We are given 9 crystals that contain sulfur and wish to find one whose minimum direct gap lies within 0.07 eV of 2.29 eV. The minimum direct gap is computed for a single candidate at a time, with PBE0 in VASP 6.6.1. The crystal structures had been relaxed beforehand with PBE.

The mean atomic mass of each candidate is already known and is given in the table below.

```
candidate	mean atomic mass (u)
Ba3Sr3Sn2S2 (P-4m2)	97.64
TaPb2BiS6 (C2/m)	99.67
Cd6Se5S (Cm)	91.78
Cd2SeS (P3m1)	83.96
MgHg3Te2S2 (P3m1)	118.17
CdPbSeS (P3m1)	107.66
CdHgTeS (P3m1)	118.16
TaPb2SbS6 (C2/m)	90.95
GaAgSeS (I2_12_12_1)	72.16
```

Earlier results for crystals that contain sulfur show that those with a higher mean atomic mass mostly have a smaller minimum direct gap. We use this to guide the choice. The first candidate is CdHgTeS, whose minimum direct gap comes out at 0.51 eV. The target has not been reached, and so the next choice is TaPb2SbS6, with a lower mean atomic mass (90.95 u). This gives 1.57 eV. A linear estimate from the last two results points to a mean atomic mass of roughly 72.47 u. Among those not yet tried, GaAgSeS lies nearest with 72.16 u, and we obtain 2.29 eV. So this is the crystal we were seeking, and no further candidates need be examined.